## Search over pressure for a chosen volume per atom of YNbO4 (P-4m2)

Calculations with PBEsol in Quantum ESPRESSO 7.5 were used to find at which pressure the volume per atom of YNbO4 (P-4m2) came to 11.048 Å³, within 0.020 Å³. The runs were restricted to the following settings: 0, 2, 4 and 6 GPa.

Starting at 0 GPa, the calculation returned 11.274 Å³. 2 GPa was tried next and gave 11.150 Å³. It had been chosen because the value was too high and because pressure lowers the volume per atom. A linear estimate from the last two runs gave about 3.6 GPa, and the calculation was therefore made at 4 GPa, the nearest setting, yielding 11.034 Å³. The result lay within the tolerance around the target of 11.048 Å³, so no further run was made.